To see at which biaxial strain in the (110) plane Sn (I4/mmm) attains a volume per atom of 27.45 Å³, within 0.04 Å³, we run a sequence of calculations with r2SCAN in GPAW. It is worth stating the constraint explicitly: the only settings available for runs are -2.4, -1.2, 0, +1.2 and +2.4 %.

The first run, at 0 %, gives 27.12 Å³. The value so far is too low. Since stretching a crystal usually gives it more volume, the next setting should lie on the side this indicates, and so we take +2.4 %, which gives 27.53 Å³. Since the results at 0 % and +2.4 % bracket the target, the next run is at +1.2 %, in between. We obtain 27.35 Å³. Here the search ends without a match. The settings +1.2 % and +2.4 % are neighbours, and the target of 27.45 Å³ falls between their results, but neither result lies within the tolerance. The closer of the two is +2.4 %, at 27.53 Å³. A straight line between the two results would reach the target at about +1.9 %.

The table below lists every run described above, in the order in which they were made.

```
strain (%)  volume per atom (Å³)
0                          27.12
2.4                        27.53
1.2                        27.35
```